The aim here is to find the share of P replaced by As at which Be2SiGeP4 (I-4) attains a density of 3.3 g/cm³, to within 0.1 g/cm³. The density is computed with r2SCAN in VASP. No settings other than 0, 25, 50, 75 and 100 % were considered in the runs.

A first calculation at 50 % gives a value of 3.8 g/cm³.

The value is too high, but with only one point the direction is unclear. A run at 0 % gives 3.0 g/cm³.

The last two runs, joined by a straight line, point to roughly 19 %. At 25 %, the closest setting available, the value is 3.4 g/cm³.

With 3.4 g/cm³ at 25 %, the target is met, and the search is complete after three runs.

All runs mentioned in this section appear in the table below, listed chronologically.

```
share replaced (%)	density (g/cm³)
50	3.8
0	3.0
25	3.4
```